The strain along [1-100] under uniaxial stress required for a given volume per atom of TiSi4C5 (R3m)

The question considered here is at which strain along [1-100] under uniaxial stress the volume per atom of TiSi4C5 (R3m) reaches 10.884 Å³, to within 0.010 Å³. It is answered by calculations with r2SCAN in VASP. Calculations can be performed only at the following settings: -1, 0, +1 and +2 %.

The search begins at +2 %, where the value obtained is 11.020 Å³.

The next run uses 0 % and gives 10.878 Å³. This setting was chosen because the value so far was too high, and stretching a crystal usually gives it more volume.

It agrees with the target of 10.884 Å³ within the tolerance, which concludes the search.